Which of 12 crystals of space group I4/mmm has a volume per atom of 24.056 Å³, within 0.400 Å³? Candidates were calculated one at a time using PBE+D3(BJ) in VASP.

The table below gives the known mean atomic mass for every candidate.

| candidate | mean atomic mass (u) |
|---|---|
| WGe2 | 109.70 |
| Sr3Fe2I2O5 | 59.03 |
| Sr3Fe2Br2O5 | 51.20 |
| Sn2CS2 | 62.71 |
| Sr2CuI2O2 | 74.94 |
| Hf2Se2C | 105.39 |
| Ce2TeO2 | 87.97 |
| PdPb2 | 173.61 |
| Sr2FeBr2O2 | 60.41 |
| Ga2Cd3Cl2O5 | 52.30 |
| CsI3 | 128.40 |
| PtPb2 | 203.16 |

For crystals of space group I4/mmm, earlier results indicated that the volume per atom was mostly larger where the mean atomic mass was higher. The search made use of this. A first calculation for Ce2TeO2 returned 20.286 Å³. To bring the value up, a higher mean atomic mass was needed. WGe2, at 109.70 u, was calculated and returned 14.974 Å³. Against expectation from the mean atomic mass, the result for WGe2 moved away from the target. The search was continued. With the result too low, the search moved to a higher mean atomic mass: PdPb2 (173.61 u), which gave 23.610 Å³. Too low. The next candidate, PtPb2, had a higher mean atomic mass (203.16 u) and gave 24.135 Å³. This crystal matched the requirement, and the search ended after four runs.